The task: find the biaxial strain in its plane at which GaTe (single layer) has an effective hole mass of 1.901 mₑ, within 0.030 mₑ. We use r2SCAN in VASP for each run. The calculations can be done at -0.75, 0, +0.75 and +1.5 %. No other settings are available.

We start at +1.5 %. The result is 1.534 mₑ. Since the first setting was at the end of the list and gave a value that is too low, the remaining settings all lie on one side. We take +0.75 %. The result is 1.697 mₑ. Draw a straight line through the last two results. It hits the target near -0.19 %. We run at 0 %, the closest setting we have, and get 1.908 mₑ. That is within the tolerance, so the search stops here.